# Finding the strain along [001] under uniaxial stress that gives SiSn (Pmma) a chosen mean nearest-neighbour distance

Using rev-vdW-DF2 in VASP, we look for the strain along [001] under uniaxial stress that brings the mean nearest-neighbour distance of SiSn (Pmma) to 2.527 Å, within 0.001 Å. The runs can only be made at the following settings: -3, -2, -1 and 0 %.

At 0 %, the first run gives a value of 2.530 Å.

We know that stretching a crystal usually moves its atoms apart. With the current value too high, this points to -1 % as the next setting, which gives 2.527 Å.

Since this is close enough to 2.527 Å, the search is complete.